Targeting a given Young's modulus within crystals that contain molybdenum

Among 13 crystals that contain molybdenum, a crystal with a Young's modulus of 265.77 GPa, within 10.00 GPa, was sought. The Young's modulus was calculated for one candidate at a time with PBEsol in the unnamed code.

For each candidate, the mean nearest-neighbour distance is available from earlier calculations and is given in the following table.

```
candidate  structure  mean nearest-neighbour distance (Å)
Al2PtMo       P4/mmm                                2.665
AlMo3           Immm                                2.639
VMo7C4          P3m1                                2.072
Nb2Mo3        I4/mmm                                2.731
Ta3Mo2          R-3m                                2.738
ZrTiMo2N4       P3m1                                2.143
Mo2SbP         P-6m2                                2.514
Ti2MoCN2        P3m1                                2.101
NbMo2CN2       P-6m2                                2.178
Ta2VMoC2        P3m1                                2.110
WMo7N8         P-6m2                                2.143
NbMo          P2_1/m                                2.727
Pt2WMo        P4/mmm                                2.708
```

Among crystals that contain molybdenum, a larger mean nearest-neighbour distance has mostly gone with a lower Young's modulus in earlier results, and the selection was made accordingly. First, Ti2MoCN2 was calculated. The result is 462.98 GPa. To lower the result, a candidate with a larger mean nearest-neighbour distance was selected: Mo2SbP, with 2.514 Å. It gives 265.16 GPa. With this result within the tolerance, the search is complete. It required two runs.